### A search through films with (11-20) faces for a given ionisation energy

One of 11 films with (11-20) faces is wanted with an ionisation energy of 5.982 eV, within 0.100 eV. Candidates are calculated one at a time with r2SCAN, using the unnamed plane-wave code.

For every candidate, the band gap is known from previous calculations, as the following table shows.

\begin{tabular}{lrrr}
\hline
candidate & crystal structure & film & band gap (eV) \\
\hline
InN(11-20) & wurtzite & 10.7 Å & 0.5 \\
CoAgO2(11-20) & R-3m & 8.5 Å & 0.6 \\
InAgO2(11-20) & R-3m & 9.8 Å & 0.8 \\
MgCdTe2(11-20) & P3m1 & 11.4 Å & 2.4 \\
Al2GaIn2P5(11-20) & R3m & 8.0 Å & 1.7 \\
Zr2TaSiC4(11-20) & P3m1 & 6.8 Å & 0.2 \\
ScZnGaO4(11-20) & R3m & 4.9 Å & 3.0 \\
Li2TaSbO6(11-20) & R-3 & 10.4 Å & 3.0 \\
K2ZnCdBi2(11-20) & P-6m2 & 7.2 Å & 0.5 \\
CaClF(11-20) & P6\_3/mmc & 7.9 Å & 6.2 \\
NaLiCl2(11-20) & R-3m & 7.5 Å & 5.6 \\
\hline
\end{tabular}

Among films with (11-20) faces, the band gap and the ionisation energy tend to rise together in earlier results, so a larger band gap points to a higher ionisation energy. This helps decide where to look.

1. First in line is CoAgO2(11-20), with a calculated ionisation energy of 4.783 eV.
2. That is too low, so the next candidate should have a larger band gap: MgCdTe2(11-20), with 2.4 eV. It gives 5.847 eV.
3. The result falls short, which calls for a crystal with a larger band gap. The choice falls on ScZnGaO4(11-20), at 3.0 eV, and the calculation gives 5.975 eV.

That falls inside the tolerance, so this is the crystal the search set out to find.